# Lattice parameter c of Si3GeO8 (Immm) as a function of share of Si replaced by Sn

This search determines the share of Si replaced by Sn that brings the lattice parameter c of Si3GeO8 (Immm) to 6.387 Å (tolerance 0.030 Å). Each run is a MACE-MPA-0 calculation in MACE 0.3.16. Runs are available only at 0, 33.3, 66.7 and 100 %.

The first run, at 66.7 %, gives 6.511 Å.

The value exceeds the target. With a single point the direction is unknown, so the next run is at 33.3 %, giving 6.384 Å.

This is within the tolerance, and the search ends.

By interpolation between runs, a value of exactly 6.387 Å corresponds to about 34.1 %.